The question addressed here is what share of Li replaced by Na gives Li2O (antifluorite) a lattice parameter a of 5.60 Å, to within 0.02 Å. Each step is a calculation with PBE, carried out in CP2K 2026.2. The available settings are limited to 0, 25, 50, 87.5 and 100 %.

Run 1 is at 0 % and gives 4.66 Å.

An undershoot at the very first run, which used the outermost setting, leaves a single direction open. Moving one step in that direction, to 50 %, gives 5.24 Å.

A straight line through the last two runs reaches the target at about 81 %. The nearest available setting is 87.5 %, which gives 5.54 Å.

From a linear estimate the target should lie at roughly 95 %. The run is made at 100 %, the closest available setting, and returns 5.64 Å.

The search ends without a match. The target of 5.60 Å lies between the results for 87.5 % and 100 %, which are neighbours among the available settings, yet both are outside the tolerance. 100 % comes closest with 5.64 Å. Interpolating linearly gives roughly 95 %.